We want to know at which share of Al replaced by Ga the volume per atom of AlAs (rock salt) comes to 18.153 Å³, allowing 0.030 Å³ either way. PBEsol calculations in GPAW will tell us. The settings you can choose from are 0, 25, 50, 75 and 100 %, and nothing in between can be run.

At 100 %, the first calculation gives 18.788 Å³. With 75 %, the next run gives 18.645 Å³. This is the only direction left, because the first run used the last setting at one end of the range and its value was too high. The direction was right, the step too small. At 50 %, further along, the result is 18.487 Å³. This is an improvement, but not yet enough, so we continue to 25 % and get 18.332 Å³. The result moved the right way without reaching the target. A run further on, at 0 %, gives 18.161 Å³. That is close enough to the target of 18.153 Å³, and we stop after five runs.